## Which of the crystals of three elements meets a target band gap

We look for the crystal among 10 crystals of three elements whose band gap is 3.04 eV, within 0.10 eV, and calculate the band gap of one candidate at a time with PBE+D3 in CP2K. The structures we use had previously been relaxed with a different method, PBEsol. The table below lists the mean atomic mass of each candidate, which is already known.

```json
[
  {"candidate": "Al2GaP3", "structure": "I-4m2", "mean atomic mass (u)": 36.1},
  {"candidate": "MgZn5O6", "structure": "P31m", "mean atomic mass (u)": 37.3},
  {"candidate": "MgZnO2", "structure": "Cm", "mean atomic mass (u)": 30.4},
  {"candidate": "Mg2ZnO3", "structure": "Immm", "mean atomic mass (u)": 27.0},
  {"candidate": "In2HgSe4", "structure": "I-4", "mean atomic mass (u)": 106.6},
  {"candidate": "Hg2SeS", "structure": "P3m1", "mean atomic mass (u)": 128.1},
  {"candidate": "MgGeN2", "structure": "R-3m", "mean atomic mass (u)": 31.2},
  {"candidate": "AlIn4N5", "structure": "C2/m", "mean atomic mass (u)": 55.6},
  {"candidate": "CsBrF6", "structure": "R-3", "mean atomic mass (u)": 40.9},
  {"candidate": "AlB2N3", "structure": "P3m1", "mean atomic mass (u)": 15.1}
]
```

Earlier results for crystals of three elements show that those with a higher mean atomic mass mostly have a smaller band gap, and this guides the choice of the next candidate. The search starts with MgZnO2, whose band gap comes out at 1.87 eV. The result falls short of the target. We turn to a crystal with a lower mean atomic mass, AlB2N3 with 15.1 u, and obtain 3.01 eV. This crystal is the one the search looks for, so the search ends.